The question is at which strain along [001] under uniaxial stress the effective electron mass of MgZnW2O8 (P2) reaches 1.58 mₑ, within 0.04 mₑ. We answer it with PBEsol calculations in VASP 6.6.1. Any run has to use one of -2.4, -1.2, 0, +1.2 and +2.4 %. Settings in between are not available.

At +1.2 % the result is 1.93 mₑ. Too high, and with a single point the direction is unclear. A second run at +2.4 % gives 2.21 mₑ.

From the last two runs, a straight line gives about −0.3 %. Closest available is 0 %, which gives 1.73 mₑ. Drawing a line through the last two points puts the target near −0.7 %. We take −1.2 %, the closest option, and get 1.58 mₑ. That is within the tolerance, so the search stops here.

Laid out in one table, in the order they were done, the runs look like this:

```json
[
  {"strain (%)": 1.2, "electron mass (mₑ)": 1.93},
  {"strain (%)": 2.4, "electron mass (mₑ)": 2.21},
  {"strain (%)": 0, "electron mass (mₑ)": 1.73},
  {"strain (%)": -1.2, "electron mass (mₑ)": 1.58}
]
```